At what biaxial strain in the (010) plane does the band gap of GaAlAs2 (C222) reach 0.74 eV, within 0.02 eV? Calculations with PBE in GPAW are used to answer this. Calculations are available only at -1.5, 0, +1.5 and +3 %.

At −1.5 %, the first run yields 1.01 eV. The value from the first run, at the end of the range, is too high. The search therefore continues on the one remaining side with +1.5 %, which yields 0.73 eV. The result lies within the tolerance, so the search stops here. Interpolation between the runs places exactly 0.74 eV at about +1.39 %.